Objective: identify which of 9 crystals that contain titanium has a formation energy of −2.340 eV/atom, within 0.100 eV/atom. The formation energy is calculated for one candidate at a time with PBEsol in VASP 6.6.1.

Table: mean nearest-neighbour distance of each candidate, taken from earlier calculations.

```
candidate	mean nearest-neighbour distance (Å)
ZrHfTi2O8 (C2/m)	1.98
TiHgN2 (P6_3/mmc)	2.08
TiMnB2O6 (R-3)	1.52
TiAlW (P-6m2)	2.62
Ti2C (Fd-3m)	2.09
TiNi2B (Heusler)	2.37
TiVMnFeO6 (R3)	1.91
TiSi3O8 (C2)	1.64
TiGa3In2Sb6 (Pmm2)	2.69
```

Among crystals that contain titanium, a larger mean nearest-neighbour distance has mostly gone with a higher formation energy in earlier results. The next candidate is chosen on this basis.

Candidate 1: TiNi2B. Calculated formation energy: −0.197 eV/atom. Since the value exceeds the target, the search moves to a smaller mean nearest-neighbour distance. TiSi3O8, at 1.64 Å, gives −2.912 eV/atom. A straight line through the last two results puts the target at a mean nearest-neighbour distance of about 1.79 Å. Of the remaining candidates, TiVMnFeO6 (1.91 Å) comes nearest. It gives −2.177 eV/atom. Search terminated without result. From the results so far and the search rule, the sought crystal should have a mean nearest-neighbour distance between 1.64 Å and 1.91 Å. None of the untried candidates falls in this interval. Closest value obtained: −2.177 eV/atom, for TiVMnFeO6.